## How I picked one of the bismuth-doped crystals for its change in volume per atom

I searched 8 bismuth-doped crystals for a change in volume per atom of 1.8 %, with a tolerance of 0.1 %, calculating one candidate at a time with PET-OMat-S in UPET 0.3.1. I collected the distance to the site's neighbours of the candidates from earlier calculations in this table:

\begin{tabular}{lrrr}
\hline
candidate & crystal structure & defect & mean distance to neighbours (Å) \\
\hline
WSiGe & Cm & Bi-doped, cell of 36 atoms & 2.83 \\
ZrHfGe2O8 & I-4 & Bi-doped, cell of 24 atoms & 2.14 \\
CsCaCl3 & Cmmm & Bi-doped, −1.5\% biaxial strain in the (110) plane, cell of 30 atoms & 2.84 \\
K2CdSiSe4 & I-4 & Bi-doped, cell of 32 atoms & 2.93 \\
Si2Ge & C2/m & Bi-doped, cell of 24 atoms & 2.67 \\
LaY2AlO6 & R3 & Bi-doped, cell of 30 atoms & 2.39 \\
SnPb2O4 & P4\_2/mbc & Bi-doped, cell of 28 atoms & 2.28 \\
Cd2HgTe2S & P3m1 & Bi-doped, cell of 24 atoms & 2.86 \\
\hline
\end{tabular}

I chose the next candidate using a trend from earlier results: for bismuth-doped crystals, a larger distance to the site's neighbours mostly means a smaller change in volume per atom.

1. I began with Bi-doped WSiGe. Its change in volume per atom comes out at 2.9 %.
2. Since the value is too high, the next choice is Bi-doped K2CdSiSe4, whose distance to the site's neighbours is larger at 2.93 Å. The result is 1.9 %.

This is the one, and the search ends here.